To find out at which biaxial strain in the (001) plane the density of Dy2TeO2 (I4/mmm) equals 7.97 g/cm³ to within 0.01 g/cm³, a series of PBE calculations was run in VASP 6.6.1. Only the settings -0.75, 0, +0.75 and +1.5 % were available for the runs.

The search begins at 0 %, where the result is 8.12 g/cm³.

Physics gives a clear hint here: stretching a crystal usually lowers its density. With the value too high, the next setting to try was +1.5 %, and it produced 7.97 g/cm³.

This value is sufficiently close to the target, and so no further runs were needed.